**Adjusting pressure to set the volume per atom of SrCaTi2O6 (I-42m)**

Calculations with LDA in VASP were used to find the pressure at which the volume per atom of SrCaTi2O6 (I-42m) came to 11.12 Å³, to within 0.02 Å³. Runs were available for 0, 2, 4 and 6 GPa, and only for these.

The run at 4 GPa came first and yielded 10.91 Å³. The value so far was too low. Because pressure lowers the volume per atom, the next run used 0 GPa, which gave 11.13 Å³. With this the target of 11.12 Å³ was met within the tolerance, and the search stopped. By interpolating between the runs, the setting for exactly 11.12 Å³ was estimated at about 0.18 GPa.